The task is to find which of 12 crystals of three elements has a longitudinal speed of sound of 5.16 km/s, within 0.20 km/s. The longitudinal speed of sound is calculated for one candidate at a time with PBEsol in VASP. The volume per atom of each candidate is known from earlier calculations and is listed below.

| candidate | volume per atom (Å³) |
|---|---|
| MgPb3Se4 (Pm-3m) | 26.835 |
| Al3NiAg2 (P4/mmm) | 14.464 |
| Zr2VB6 (R-3m) | 9.368 |
| WMoN2 (Pmm2) | 10.018 |
| Mg3BiH3 (Pm-3m) | 21.083 |
| CsSrBr3 (cubic perovskite) | 41.138 |
| Ti3Cu2Mo (P4/mmm) | 14.484 |
| GaAlN2 (Cm) | 10.912 |
| Ga6As5N (P31m) | 20.315 |
| Li3NbO8 (I-42m) | 10.467 |
| Hf3Ti2C5 (Immm) | 11.337 |
| GaCuO2 (P6_3/mmc) | 10.941 |

For crystals of three elements, earlier results indicate that the longitudinal speed of sound is mostly lower where the volume per atom is larger. This trend is used to select the next candidate.

For the first candidate, Li3NbO8, the longitudinal speed of sound comes out as 5.46 km/s. As the result lies above the target, Hf3Ti2C5 is chosen next for its larger volume per atom of 11.337 Å³. It yields 7.04 km/s. Against the rule of thumb, Hf3Ti2C5 lies further from the target than the previous candidate. The volume per atom is therefore not the only factor, and the search goes on. With the value too high, the next choice is Mg3BiH3, whose volume per atom of 21.083 Å³ is larger. The calculation gives 4.62 km/s. Joining the two latest results by a straight line gives a volume per atom of roughly 18.908 Å³ for the target. Among those left, Ga6As5N, with 20.315 Å³, lies nearest. Its result is 5.07 km/s. The value is within the tolerance of the target, so this is the crystal that was looked for, and four runs were needed.